Among 12 crystals of space group R-3, we look for a band gap of 5.538 eV within 0.200 eV, running r2SCAN calculations in VASP for one candidate at a time. All structures have already been relaxed with PBEsol, and we use them as they are.

For every candidate, the mean atomic mass is known in advance. The table lists it.

| candidate | mean atomic mass (u) |
|---|---|
| Mn3RuSe8 | 75 |
| MnGeO3 | 35 |
| Bi2TeO6 | 71 |
| NbAl10Mo | 38 |
| La2AlGaO6 | 47 |
| NaNbO3 | 33 |
| AlGaSe3 | 67 |
| MgTiBi2O6 | 59 |
| MgTiB2O6 | 19 |
| Li8ZrO6 | 16 |
| KSbO3 | 42 |
| La2InFeO6 | 54 |

Earlier results for crystals of space group R-3 show that those with a higher mean atomic mass mostly have a smaller band gap, and this guides the choice.

The first candidate is AlGaSe3, and its band gap comes out at 0.627 eV.

We are below the target and move to a lower mean atomic mass: Li8ZrO6, at 16 u, yields 5.583 eV.

This crystal is the one the search looks for, so it ends here.